Which of 14 crystals that contain silicon has a reflectance at 589 nm of 54 %, within 2 %? To find out, we calculate the reflectance at 589 nm with PBEsol in GPAW for one candidate after another.

The table below lists the band gap of each candidate, taken from earlier calculations.

```
candidate             band gap (eV)
Sr2SiGeO6 (P4/mmm)             1.14
FeRuSi4 (Pmma)                 0.00
Si2PN3 (P2_1)                  1.82
CdCu2SiTe4 (I-42m)             0.39
CdCu2SiTe4 (Ama2)              0.22
Mo3SiGe5 (C2)                  0.00
Ti5Si3 (P6_3/mcm)              0.00
Mg3Cd5Si4 (P-43m)              0.00
Nb3Si (Pm-3n)                  0.00
Hf5Si3 (P6_3/mcm)              0.00
Si5SnN8 (Pm)                   2.96
Zn2Cu4SiGeSe8 (Amm2)           0.00
RuSi2 (P4/mmm)                 0.00
ZnCuAgSiSe4 (I-4)              0.25
```

For crystals that contain silicon, earlier results suggest that a larger band gap usually comes with a lower reflectance at 589 nm, and the search follows this. Starting with Si2PN3, we obtain 28 %. The value lies below the target. The next candidate, ZnCuAgSiSe4, has a smaller band gap of 0.25 eV and yields 29 %. Too low. Moving to a smaller band gap, the search takes Mo3SiGe5, at 0.00 eV, which returns 54 %. This crystal meets the target of 54 %, and the search stops after three runs.